At what pressure is the lattice parameter b of TiWO4 (Pmn2_1) equal to 9.526 Å, within 0.005 Å? We answer with r2SCAN runs in VASP 6.6.1. Only the settings 0, 2, 4, 6 and 8 GPa can be used for runs.

The first run, at 6 GPa, gives 9.471 Å. Because pressure usually shortens the lattice parameters, a result that is too low calls for 2 GPa next. It gives 9.524 Å. Close enough to 9.526 Å, within the tolerance. Done.